## LiZr2BiSe6 (Pmm2): reaching a target mean nearest-neighbour distance by varying the pressure

Which pressure gives LiZr2BiSe6 (Pmm2) a mean nearest-neighbour distance of 2.5730 Å? A result within 0.0009 Å counts as a hit. Runs are made with PBEsol in VASP. Only a fixed set of settings is available. These are 0, 0.5, 1, 1.5 and 2 GPa.

We begin with 2 GPa. This gives 2.5682 Å.

The result so far is too low. We know that pressure usually brings the atoms closer together. So the next run uses 1.5 GPa. It gives 2.5724 Å. The value lies within the tolerance. We stop after two runs.